**Finding the strain along [001] under uniaxial stress at which Si3Ge2 (Imm2) reaches a wanted volume per atom**

Question: for which strain along [001] under uniaxial stress is the volume per atom of Si3Ge2 (Imm2) equal to 21.171 Å³, within 0.008 Å³? I settle it with calculations at the r2SCAN level in VASP 6.6.1. I can only carry out calculations at -0.5, 0, +0.5 and +1 % and at no other setting.

The first run, at -0.5 %, gives 21.014 Å³. The result is too low. I know that stretching a crystal usually gives it more volume, so the next setting is 0 %. It gives 21.064 Å³. From the last two points, a straight line gives roughly +1.07 %. The closest setting I can use is +1 %, and it gives 21.169 Å³. With this I have met the target of 21.171 Å³ after three runs.